This record addresses the following question: at which biaxial strain in the (010) plane does the mean nearest-neighbour distance of TaNb3Bi2As2 (Cm) reach 2.6786 Å, within 0.0010 Å? The answer is determined by calculations with PET-OMat-S in UPET. Results exist for the settings -4.5, -3, -1.5 and 0 % only. Intermediate settings were not computed.

The run at −4.5 %, the first of the series, gives 2.6631 Å. As stretching a crystal usually moves its atoms apart, and the value obtained so far was too low, the search continued with −3 %. The result was 2.6691 Å. On a straight line through the last two results, the target lies at approximately −0.6 %. At 0 %, the closest available setting, the value is 2.6871 Å. A linear estimate from the last two results places the target near −1.4 %. The closest setting, −1.5 %, gives 2.6782 Å. The target is reached at −1.5 %, where the result is 2.6782 Å, after four runs.

The runs described above are listed in the table below in the order in which they were carried out.

```
strain (%)  mean nearest-neighbour distance (Å)
−4.5                                     2.6631
−3                                       2.6691
0                                        2.6871
−1.5                                     2.6782
```